Search over 12 crystals that contain indium for a longitudinal speed of sound of 3.28 km/s, to within 0.10 km/s. Calculations: PET-MAD-S 1.6 in UPET 0.3.1, one crystal at a time. Volume per atom for each candidate, from earlier calculations:

\begin{tabular}{lrr}
\hline
candidate & structure & volume per atom (Å³) \\
\hline
AlIn2As2P & I-4m2 & 25.578 \\
In2SbP & P4/mmm & 24.616 \\
InIrBi & half-Heusler & 23.124 \\
MgIn & R-3m & 22.720 \\
AlGaInP3 & Cm & 22.012 \\
BaSrIn6 & Fm-3m & 29.555 \\
GaInTeS2 & Cc & 28.821 \\
InPbI3 & Cmcm & 41.616 \\
InCuAgSn & Pm & 20.190 \\
In4AsP2N & P-42m & 23.377 \\
In3AsP2 & I4/mmm & 21.469 \\
Sc2InN3 & I4/mmm & 11.762 \\
\hline
\end{tabular}

For crystals that contain indium, a larger volume per atom has mostly gone with a lower longitudinal speed of sound in earlier results. This guides the choice here.

First candidate: AlIn2As2P, longitudinal speed of sound 4.72 km/s. Too high, so next a crystal with a larger volume per atom: BaSrIn6 (volume per atom 29.555 Å³), which gives 3.04 km/s. The last two results, joined by a straight line, meet the target at a volume per atom of about 28.987 Å³. Of the remaining crystals, GaInTeS2 (28.821 Å³) is closest. It gives 3.22 km/s. Match found: this is the crystal that was looked for. Search closed.